PBE0@PBE calculations in GPAW 26.7.0 are used to find the thickness of a film with (11-20) faces at which the ionisation energy of LiGaS2 (P3m1) equals 7.2 eV to within 0.1 eV. Before these calculations, all structures were relaxed with a different method, PBEsol. Runs are available at 3.8, 7.6, 11.4 and 15.2 Å and at no other settings.

At 3.8 Å, the starting point, the calculation yields 7.7 eV. With the first run at a limit of the range and its value too high, the remaining choices all lie on one side. The run at 11.4 Å yields 7.0 eV. We next run at 7.6 Å, which lies between 3.8 Å and 11.4 Å, since the target falls between their results. The outcome is 7.2 eV. This is within the tolerance, so the search is complete.